The aim was a volume per atom of 9.849 Å³ for Mn3RhN (Pm-3m), within 0.020 Å³, by adjusting the pressure. All runs were LDA calculations in VASP 6.6.1. Bear in mind that the only settings available for runs are 0, 3, 6 and 12 GPa.

I started at 0 GPa, which gave 9.981 Å³. Because pressure lowers the volume per atom, a value that is too high tells you which side of the range to search. I therefore went to 3 GPa and got 9.895 Å³.

Drawing a straight line through the last two results gives about 4.6 GPa for the target. The closest setting I could use was 6 GPa, and there the result was 9.813 Å³. So the search ends without a match. The target, 9.849 Å³, falls between the results for the neighbouring settings 3 GPa and 6 GPa, and neither is within the tolerance. The closest result is 9.813 Å³, for 6 GPa. On a straight line between the two, the target would be met at about 4.7 GPa.